Biaxial strain in the (0001) plane required for a target minimum direct gap in Zr2SN2 (P-3m1)

The question here is at which biaxial strain in the (0001) plane the minimum direct gap of Zr2SN2 (P-3m1) reaches 1.50 eV, within 0.01 eV. Calculations with WC in ABINIT are used to answer it. The crystal structures had been relaxed with PBEsol before these calculations were run. The available settings are limited to -1, 0, +1 and +2 %, and no runs are possible between or beyond them.

The search begins at 0 %. The result is 1.58 eV. That is above the target, but one point does not tell which way to go. A run at +1 % gives 1.52 eV. Going the same way, further than before, the run at +2 % gives 1.46 eV. No available setting meets the tolerance. The target of 1.50 eV lies between the results for the neighbouring settings +1 % and +2 %, but neither result is close enough. The nearer one is +1 %, at 1.52 eV. A straight line between the two results reaches 1.50 eV at about +1.3 %.